The aim of this part of the work was to locate the strain along [001] under uniaxial stress for which the mean nearest-neighbour distance of NiPd3Pt2Ge3 (Pm) equals 2.449 Å within a tolerance of 0.001 Å. The calculations were carried out with r2SCAN in VASP 6.6.1. Since runs are possible only at -0.75, 0, +0.75 and +1.5 %, the answer is restricted to these values.

The first calculation, at 0 %, gives 2.453 Å. It is known that stretching a crystal usually moves its atoms apart. As the current result was too high, this pointed to −0.75 % as the next setting, and the run there gave 2.449 Å. This value lies within the tolerance, so the search was complete after two runs.